## How the biaxial strain in the (001) plane controls the volume per atom of Ge2Sn2Te2SeS (Pm)

The target is a volume per atom of 27.58 Å³ for Ge2Sn2Te2SeS (Pm), with a tolerance of 0.02 Å³. The setting to be varied is the biaxial strain in the (001) plane. All runs use r2SCAN+rVV10 in VASP. Runs are possible at -3, -1.5, 0, +1.5 and +3 %, and at no other setting.

A first calculation at 0 % yields 27.55 Å³. The current value is too low. We recall that stretching a crystal usually gives it more volume. This points to +1.5 % as the next setting, and the calculation gives 27.63 Å³. The settings 0 % and +1.5 % are neighbours, and the target of 27.58 Å³ lies between their results. Neither result is within the tolerance. The closest is 0 %, with 27.55 Å³. A straight line between the two results reaches the target at about +0.6 %.